The question is which of 16 silver-doped crystals has a maximum gap near the Fermi level of 1.184 eV, within 0.100 eV. It is answered by calculating the maximum gap near the Fermi level of the candidates one by one, with PBE in the unnamed plane-wave code. For each candidate, the distance to the site's neighbours has been calculated before. The values are as follows.

```json
[
  {"candidate": "Si3SnO8", "crystal structure": "Immm", "defect": "Ag-doped, cell of 48 atoms", "mean distance to neighbours (Å)": 2.050},
  {"candidate": "CdSnPb4Te6", "crystal structure": "P-3m1", "defect": "Ag-doped, cell of 36 atoms", "mean distance to neighbours (Å)": 3.106},
  {"candidate": "Mg3Zn5O8", "crystal structure": "Cm", "defect": "Ag-doped, cell of 32 atoms", "mean distance to neighbours (Å)": 2.233},
  {"candidate": "MgZn5O6", "crystal structure": "Cm", "defect": "Ag-doped, cell of 36 atoms", "mean distance to neighbours (Å)": 2.240},
  {"candidate": "Mg2Zn3O5", "crystal structure": "R-3m", "defect": "Ag-doped, cell of 40 atoms", "mean distance to neighbours (Å)": 2.280},
  {"candidate": "AlInHgSe2S2", "crystal structure": "C2", "defect": "Ag-doped, cell of 35 atoms", "mean distance to neighbours (Å)": 2.582},
  {"candidate": "CdSO4", "crystal structure": "Pmn2_1", "defect": "Ag-doped, cell of 24 atoms", "mean distance to neighbours (Å)": 2.425},
  {"candidate": "MgGeO3", "crystal structure": "R-3", "defect": "Ag-doped, cell of 40 atoms", "mean distance to neighbours (Å)": 2.267},
  {"candidate": "CdS", "crystal structure": "wurtzite", "defect": "Ag-doped, cell of 36 atoms", "mean distance to neighbours (Å)": 2.540},
  {"candidate": "Si2GeO6", "crystal structure": "C2", "defect": "Ag-doped, cell of 36 atoms", "mean distance to neighbours (Å)": 1.987},
  {"candidate": "Pb6Te2SeS3", "crystal structure": "P2/m", "defect": "Ag-doped, cell of 24 atoms", "mean distance to neighbours (Å)": 3.113},
  {"candidate": "GaCd2CuS4", "crystal structure": "I-42m", "defect": "Ag-doped, cell of 40 atoms", "mean distance to neighbours (Å)": 2.562},
  {"candidate": "TiO2", "crystal structure": "P4_2/mnm", "defect": "Ag-doped, cell of 48 atoms", "mean distance to neighbours (Å)": 2.079},
  {"candidate": "MgZnO2", "crystal structure": "P3m1", "defect": "Ag-doped, cell of 36 atoms", "mean distance to neighbours (Å)": 2.239},
  {"candidate": "Mg2SiO4", "crystal structure": "spinel", "defect": "Ag-doped, cell of 56 atoms", "mean distance to neighbours (Å)": 2.251},
  {"candidate": "HfZn2SnO6", "crystal structure": "R3", "defect": "Ag-doped, cell of 40 atoms", "mean distance to neighbours (Å)": 2.233}
]
```

Among silver-doped crystals, a larger distance to the site's neighbours has mostly been found together with a smaller maximum gap near the Fermi level in earlier results. The search is guided by this rule.

1. First, Ag-doped MgZn5O6 is calculated, and a value of 0.758 eV is found.
2. The result lies below the target. For this reason Ag-doped TiO2 is taken next, as its distance to the site's neighbours is smaller (2.079 Å). A value of 1.139 eV is obtained.

The crystal that was sought has thus been found.